For RuCl2O (single layer), the aim is a work function of 5.690 eV within 0.009 eV, reached by varying the biaxial strain in its plane. The runs use PBE in SIESTA 5.4.2. Calculations are available only at the settings -1, 0, +1 and +2 %.

At 0 %, the initial run gives 5.568 eV. To learn which way to move from a value below the target, a second calculation is carried out at +2 %. It gives 5.692 eV. This value lies within the tolerance of the target, so the search stops here. The runs, interpolated, indicate that 5.690 eV is met exactly at about +1.97 %.